# The Fermi velocity of TaC (rock salt) as a function of pressure

The question for TaC (rock salt) is which pressure puts its Fermi velocity at 9.737 ×10⁵ m/s, allowing 0.007 ×10⁵ m/s either way. We find out with LDA calculations in VASP. Calculations were possible only at 0, 2.5, 5 and 7.5 GPa.

Our first run is at 0 GPa, and it comes out at 9.637 ×10⁵ m/s. Our first run used the outermost setting there is, and the value it gave is too low. That leaves just one side to explore, so we move on to 2.5 GPa, which yields 9.687 ×10⁵ m/s.

Drawing a straight line through the last two results, we expect the target at about 5.0 GPa. The nearest setting we can use is 5 GPa. It gives 9.735 ×10⁵ m/s. With this result inside the tolerance, we can stop the search.